This record follows a search through 12 crystals of space group Pm that contain sulfur for a formation energy of -0.53 eV/atom, within 0.02 eV/atom. Each candidate is calculated in turn with PBE+D3(BJ), using CP2K. Earlier calculations give the mean nearest-neighbour distance for every candidate, as shown in the following table.

| candidate | mean nearest-neighbour distance (Å) |
|---|---|
| Bi4Sb4Te5SeS6 | 2.845 |
| Bi4Sb4Te3Se3S6 | 2.823 |
| Bi4S4I3Cl | 2.814 |
| Cd4Te2SeS | 2.646 |
| In4SeS3 | 2.564 |
| GaIn3S4 | 2.464 |
| Cd4TeSeS2 | 2.589 |
| Sn4TeSe2S5 | 2.660 |
| Bi4S4ICl3 | 2.767 |
| Sb4Te4SeS | 2.923 |
| Bi4Sb4TeSe5S6 | 2.810 |
| Bi2Sb2Te5S | 2.975 |

We rely on a trend seen in earlier results for crystals of space group Pm that contain sulfur. Those with a larger mean nearest-neighbour distance mostly have a higher formation energy.

1. The first candidate is Bi4Sb4Te3Se3S6, whose formation energy comes out at -0.25 eV/atom.
2. Since the result exceeds the target, the next choice is Cd4TeSeS2, whose mean nearest-neighbour distance of 2.589 Å is smaller. It yields -0.53 eV/atom.

This is the crystal we were looking for, and the search ends here.